A target formation energy among crystals that contain tungsten

The task: find one of 11 crystals that contain tungsten whose formation energy is -1.1305 eV/atom, within 0.0300 eV/atom. We calculate candidates one by one with r2SCAN+D3(BJ) in VASP. Here is the mean nearest-neighbour distance of each candidate, as known from earlier calculations.

```
candidate    structure  mean nearest-neighbour distance (Å)
ZrTaW2Se6S2         Pm                               2.5098
WMoP2I2         Pmc2_1                               2.5234
Ti2ReWS8          Pmm2                               2.3906
WS2                R3m                               2.4051
Hf2W2SeS7           Pm                               2.4524
NbW3Se4S4           Cm                               2.4514
W2TeSe3           P3m1                               2.5657
TiWSe3S           P3m1                               2.4992
TaNbW2Se3S5         Pm                               2.4598
WMo3Se2S6           Pm                               2.4191
W2TeSe2S            Cm                               2.5008
```

Earlier results for crystals that contain tungsten show that those with a larger mean nearest-neighbour distance mostly have a higher formation energy. We use this to guide the choice.

NbW3Se4S4 goes first. It gives -0.8746 eV/atom. The result lies above the target. The next candidate needs a smaller mean nearest-neighbour distance. We take WS2 (2.4051 Å) and get -0.9801 eV/atom. This is too high. So we pick a crystal with a smaller mean nearest-neighbour distance: Ti2ReWS8, with 2.3906 Å. It gives -1.1022 eV/atom. This is the crystal we are looking for, so the search ends.